# On the share of Pb replaced by Cd required for a given mean nearest-neighbour distance of PbBr2 (single layer)

Which share of Pb replaced by Cd brings the mean nearest-neighbour distance of PbBr2 (single layer) to 2.8010 Å, within 0.0100 Å? Calculations with PBEsol in the unnamed code can answer this. Please keep in mind that only 0, 33.3, 66.7 and 100 % can be computed. Intermediate settings are not accessible.

At 33.3 %, the calculation gives 2.8344 Å.

That is too high, and a single run does not show which way to go, so the next run was at 66.7 %. It gave 2.8048 Å.

With the result inside the tolerance, the search stops at this point.